Sought is a crystal among 10 crystals that contain aluminium whose shear modulus lies within 3.0 GPa of 21.6 GPa. Calculations use SevenNet-0 in SevenNet 0.13.0, one candidate after another. For each candidate, earlier calculations provide the mean nearest-neighbour distance:

| candidate | structure | mean nearest-neighbour distance (Å) |
|---|---|---|
| MnAl4CoNi4 | P4mm | 2.476 |
| Al3InO6 | Cm | 1.833 |
| Al3GaCd2S8 | C2 | 2.318 |
| AlGaInN3 | Cc | 1.960 |
| Lu2AlGaO6 | C2/m | 1.989 |
| GaAlAs2 | R3m | 2.482 |
| ScAlIn2N4 | Cmmm | 2.221 |
| AlAuSe2 | P6_3/mmc | 2.477 |
| AlGaInAs3 | Cm | 2.513 |
| AlInAu | half-Heusler | 2.768 |

For crystals that contain aluminium, earlier results suggest that a larger mean nearest-neighbour distance mostly comes with a lower shear modulus. The candidates are picked with this in mind.

The search begins with Al3InO6, which gives 67.3 GPa.

The result lies above the target, so Al3GaCd2S8, whose mean nearest-neighbour distance is larger at 2.318 Å, is tried. It gives 20.0 GPa.

Match found. The search is complete after two runs.